## Which biaxial strain in the (110) plane brings the volume per atom of Al3AsP2 (I-4m2) to a set value?

You vary the biaxial strain in the (110) plane for Al3AsP2 (I-4m2) until its volume per atom comes to 20.952 Å³ within 0.020 Å³. The calculations run in CP2K with LDA. For this task, you pick your runs from -0.5, 0, +0.5 and +1 % and from nothing else.

At 0 %, the first calculation yields 20.746 Å³.

The current value is too low. From physics we know that stretching a crystal usually gives it more volume, so +0.5 % is the sensible next choice. It yields 20.850 Å³.

A linear estimate from the last two runs points to about +0.99 %. You take the closest setting, +1 %, and get 20.951 Å³.

With this result the search is complete.

The table below lists every run described above, in the order in which they were made.

| strain (%) | volume per atom (Å³) |
|---|---|
| 0 | 20.746 |
| 0.5 | 20.850 |
| 1 | 20.951 |